This search covers 12 crystals of four elements. The goal is a longitudinal speed of sound of 6.25 km/s, within 0.20 km/s. Candidates are calculated one at a time with MACE-MPA-0 in MACE 0.3.16. For each candidate, the mean nearest-neighbour distance is already known from previous calculations. The table collects them.

```
candidate    structure  mean nearest-neighbour distance (Å)
BaCaTi2O6         Cmcm                               2.1183
Zr2Ta3NbN3          Cm                               2.1845
V2CoNiSi8         C2/m                               2.3257
SrCaAg4O4           C2                               2.1539
YSc2BiO6         P-6m2                               2.1313
Sc3Al3Ga2N8         Pm                               1.9460
HfSiGe2O8           Pm                               1.8785
FeCoPdPt          Pmmm                               2.6785
Y4Pt4GeSn3       P-43m                               2.8497
Al3In2Sb4As       Imm2                               2.6735
CuGeAsSe           R3m                               2.3978
HfTi3VN5            Cm                               2.0939
```

Among crystals of four elements, a larger mean nearest-neighbour distance mostly goes with a lower longitudinal speed of sound. This is known from earlier results. It guides the choice of candidates. The first calculation is for BaCaTi2O6. It gives 7.77 km/s. Too high. We move to a larger mean nearest-neighbour distance and choose CuGeAsSe (2.3978 Å). The result is 3.95 km/s. A straight line through the last two results puts the target at a mean nearest-neighbour distance of about 2.2295 Å. Of the remaining candidates, Zr2Ta3NbN3 comes nearest, with 2.1845 Å. It gives 5.65 km/s. We are below the target. Next is YSc2BiO6, with a smaller mean nearest-neighbour distance of 2.1313 Å. Its result is 6.11 km/s. The result is close enough to the target. This crystal is the answer.